The question addressed here is which biaxial strain in the (001) plane gives AlGaO3 (Cm) a band gap of 5.556 eV, with a tolerance of 0.010 eV. The answer is obtained from PBE0@PBE calculations in GPAW 26.7.0. Prior to these calculations, all structures were relaxed with PBEsol. Runs can be carried out at -0.75, 0, +0.75 and +1.5 % only.

An initial calculation at 0 % yields 5.725 eV.

The target has been exceeded. A second point is needed to determine the direction, so a run at +1.5 % follows, giving 5.562 eV. This value agrees with the target of 5.556 eV within the tolerance, so no further run is required.